The aim is to identify, among 13 crystals that contain selenium, a crystal whose Debye temperature is 255.2 K within 7.0 K. Calculations with HSE06 in the unnamed code are performed on one candidate at a time. The mean nearest-neighbour distances of the candidates are known from previous calculations and are given below.

| candidate | mean nearest-neighbour distance (Å) |
|---|---|
| Zn3Be3Te4Se2 (P1) | 2.3852 |
| LiGaSe2 (I-42d) | 2.4500 |
| Ca2GaAgSe4 (I-42m) | 2.5683 |
| KInSe2 (R-3m) | 2.9156 |
| Pd3Se2 (R32) | 2.5285 |
| Ga4Cu2P2Se3S (C2) | 2.3581 |
| ZnSe (R3m) | 2.4682 |
| Zn2SeO (P-4m2) | 2.1842 |
| Ga2CuAgTe3Se (P1) | 2.5440 |
| CdGeSe2 (P4/mmm) | 2.8176 |
| Y2Se3 (P-3m1) | 2.8341 |
| Zr2TeSe (Amm2) | 2.7782 |
| TeSeO6 (R-3) | 1.7949 |

Earlier results for crystals that contain selenium show that those with a larger mean nearest-neighbour distance mostly have a lower Debye temperature, and this tendency guides the choice of candidates. The search begins with Ca2GaAgSe4, for which the calculation gives 145.7 K. This result is too low, so a crystal with a smaller mean nearest-neighbour distance is taken next: Ga4Cu2P2Se3S, whose mean nearest-neighbour distance is 2.3581 Å. It gives 338.3 K. A linear estimate based on the last two calculations gives a mean nearest-neighbour distance of approximately 2.4488 Å. The search continues with LiGaSe2, whose mean nearest-neighbour distance of 2.4500 Å is the nearest available, and obtains 252.9 K. With this value the search is complete, as this crystal meets the requirement.